### Reaching a target in-plane stress in SiGe4 (C2/m) by adjusting the biaxial strain in the (100) plane

Using GFN1-xTB in tblite 0.8.0, we look for the biaxial strain in the (100) plane that brings the in-plane stress of SiGe4 (C2/m) to −2.17 GPa, with a tolerance of 0.20 GPa. The available settings are limited to -1.6, -0.8, +0.8 and +1.6 %.

At −0.8 %, the first calculation yields −1.11 GPa. Our current value is too high, and more stretching needs more tensile stress. The search therefore moves to −1.6 %, which gives −2.25 GPa. This lies within the tolerance around the target of −2.17 GPa, and the search stops after two runs.